Using HSE06 in VASP 6.6.1, we look for a crystal with an onset of strong absorption of 5.610 eV, within 0.080 eV, among 9 crystals that contain fluorine. The candidates are calculated one by one.

Earlier calculations give the minimum direct gap of each candidate, listed in the table below.

| candidate | structure | minimum direct gap (eV) |
|---|---|---|
| CsCdF3 | cubic perovskite | 6.5 |
| VTlF8 | Amm2 | 4.2 |
| NbTlF8 | Amm2 | 4.3 |
| NaCdF3 | cubic perovskite | 6.5 |
| RbCdF3 | cubic perovskite | 6.8 |
| KCdF3 | cubic perovskite | 6.8 |
| TlSbF8 | Amm2 | 3.5 |
| TaTlF8 | Amm2 | 4.1 |
| CaF2 | fluorite | 9.6 |

For crystals that contain fluorine, a larger minimum direct gap mostly goes with a higher onset of strong absorption, according to earlier results. This helps us decide which candidate to try.

For RbCdF3, our first candidate, the calculation gives 7.269 eV.

We need a lower result, which points to a smaller minimum direct gap. VTlF8, with 4.2 eV, gives 4.835 eV.

A straight line through the last two results puts the target at a minimum direct gap of about 5.0 eV. Of the remaining candidates, NbTlF8 (4.3 eV) comes nearest, and it gives 5.673 eV.

We are within the tolerance now, so the search stops here with this crystal after three runs.